I looked for the biaxial strain in the (0001) plane at which LaGaO3 (R-3c) has a volume per atom of 11.69 Å³, within 0.03 Å³. The runs used PET-OMAD-S+D3(BJ) in UPET. Keep in mind that the settings are limited to -1.2, 0, +1.2 and +2.4 %.

The first run, at +2.4 %, gave 12.00 Å³. So far the value is too high. Since stretching a crystal usually gives it more volume, the next setting should be +1.2 %. It gives 11.86 Å³. A straight line through the two latest results hits the target near −0.3 %. The nearest setting is 0 %, and there the result was 11.68 Å³. This lies within the tolerance of the target. The search took three runs.